# Search for the pressure that gives ZrO2 (fluorite) the wanted mean nearest-neighbour distance

The aim is to find the pressure at which ZrO2 (fluorite) has a mean nearest-neighbour distance of 2.1800 Å (within 0.0020 Å), using rigid-ion Morse calculations carried out with LAMMPS. Only the settings 0, 4, 8, 12 and 16 GPa were accessible in the calculations.

A value of 2.2053 Å is obtained in the first run, at 0 GPa. So far the result is too high, and pressure usually brings the atoms closer together. The search therefore moves to 4 GPa, where the value is 2.1959 Å.

From a straight line through the two most recent results, the target should be met at roughly 10.8 GPa. At 12 GPa, the nearest available setting, the result is 2.1790 Å. The result meets the target of 2.1800 Å within the tolerance, which ends the search.